# Target volume per atom of Hf8C5 (R-3m): search over the share of Hf replaced by Ti

The share of Hf replaced by Ti is varied until the volume per atom of Hf8C5 (R-3m) lies within 0.100 Å³ of 15.137 Å³. The volume per atom is obtained with r2SCAN in VASP. Only the settings 0, 12.5, 50, 75 and 100 % are available for calculation.

The first run, at 12.5 %, gives 14.825 Å³.

This is below the target. Since one run gives no direction, a second is made at 50 %. The result is 13.749 Å³.

From a straight line through the last two results, the target lies at about 2 %. The next run is at 0 % and gives 15.166 Å³.

The target is met within the tolerance. The search ends with this run.